Finding a crystal with a target band gap among crystals that contain indium

Among 11 crystals that contain indium, we look for a band gap of 0.278 eV, within 0.030 eV, by computing one candidate at a time with PBE+D3(BJ) in SIESTA 5.4.2. The crystal structures come from a prior relaxation with PBEsol. The following table gives the known mean atomic mass of each candidate.

```json
[
  {"candidate": "GaIn7Sb2As6", "structure": "Pm", "mean atomic mass (u)": 97.9},
  {"candidate": "AlGa3In2As6", "structure": "Cm", "mean atomic mass (u)": 76.3},
  {"candidate": "AlInCu2O4", "structure": "P-3m1", "mean atomic mass (u)": 41.6},
  {"candidate": "GaIn2SbAs2", "structure": "Imm2", "mean atomic mass (u)": 95.2},
  {"candidate": "Al2GaInS6", "structure": "Pm", "mean atomic mass (u)": 43.1},
  {"candidate": "Ga3InAs4", "structure": "P-4m2", "mean atomic mass (u)": 78.0},
  {"candidate": "GaIn4AsP4", "structure": "Cm", "mean atomic mass (u)": 72.8},
  {"candidate": "AlIn2SbAs2", "structure": "Imm2", "mean atomic mass (u)": 88.0},
  {"candidate": "AlGaIn4Sb2As4", "structure": "C2", "mean atomic mass (u)": 91.6},
  {"candidate": "AlGaInAs3", "structure": "Cm", "mean atomic mass (u)": 72.7},
  {"candidate": "In3SbAsP", "structure": "Cm", "mean atomic mass (u)": 95.4}
]
```

The choice of candidates follows a trend seen in earlier results for crystals that contain indium. In these, a higher mean atomic mass usually comes with a smaller band gap.

The first candidate is AlGaInAs3, whose band gap comes out at 0.718 eV. The value exceeds the target. We therefore choose AlGaIn4Sb2As4, whose mean atomic mass is higher at 91.6 u, and obtain 0.000 eV. A straight line through the last two results puts the target at a mean atomic mass of about 84.3 u. Of the remaining candidates, AlIn2SbAs2 comes closest (88.0 u) and gives 0.190 eV. This is too low, so we turn to a crystal with a lower mean atomic mass: Ga3InAs4, with a mean atomic mass of 78.0 u, gives 0.284 eV. This crystal is therefore the one we look for, and the search ends.